There are 12 crystals of space group P4/mmm to choose from. We want an electronic permittivity of 4.347, with a tolerance of 0.100. VASP computes one candidate at a time with PBEsol.

From earlier calculations we have the following minimum direct gaps.

| candidate | minimum direct gap (eV) |
|---|---|
| RbLiTa2O6 | 2.145 |
| RbHf2AlO6 | 2.517 |
| NaAgBr2 | 2.512 |
| Ca2HfSnO6 | 3.232 |
| Cs2CdPbBr6 | 1.852 |
| Rb2ClF | 4.771 |
| LaScAl2O6 | 2.195 |
| CsRbI2 | 3.460 |
| CaLi4Se2I2 | 2.315 |
| BaNa4S2I2 | 1.863 |
| Rb2MgZnF6 | 5.796 |
| BaNa4S2Cl2 | 2.360 |

The choice rests on earlier results for crystals of space group P4/mmm. There, a larger minimum direct gap mostly comes with a lower electronic permittivity.

The first candidate is BaNa4S2Cl2. Its electronic permittivity comes out as 3.116. This is too low. So a crystal with a smaller minimum direct gap comes next. That is Cs2CdPbBr6, with a minimum direct gap of 1.852 eV. It gives 4.279. The result meets 4.347. So this crystal is the answer.